**Selection of a crystal from films with (11-20) faces that contain sulfur by its ionisation energy**

This section identifies a crystal among 9 films with (11-20) faces that contain sulfur whose ionisation energy equals 5.2 eV within 0.1 eV. Each candidate is calculated in turn with PBEsol in GPAW. The following table collects the band gap of each candidate as obtained in earlier calculations.

```
candidate         crystal structure   film  band gap (eV)
CsLiS(11-20)               P6_3/mmc  4.3 Å           2.02
CrCdTeS(11-20)                 P3m1  7.6 Å           0.21
Be2CdHgS4(11-20)               P3m1  3.7 Å           2.55
MgS2(11-20)                    R-3m  7.9 Å           1.12
Pb2TeS(11-20)                  P3m1  4.3 Å           1.10
LiAlS2(11-20)                  P3m1  9.4 Å           2.25
NaBiS2(11-20)                  R-3m  8.0 Å           1.78
ScAgS2(11-20)                   R3m  3.7 Å           1.92
Mg3Se2S(11-20)                 P3m1  8.3 Å           2.87
```

The choice follows a trend from earlier results: among films with (11-20) faces that contain sulfur, a larger band gap mostly comes with a higher ionisation energy.

Our first calculation, for CrCdTeS(11-20), gives 4.7 eV.

The result lies below the target, which points to MgS2(11-20) with its larger band gap of 1.12 eV. It yields 5.2 eV.

The value matches the target of 5.2 eV within the tolerance, so this crystal ends the search after two runs.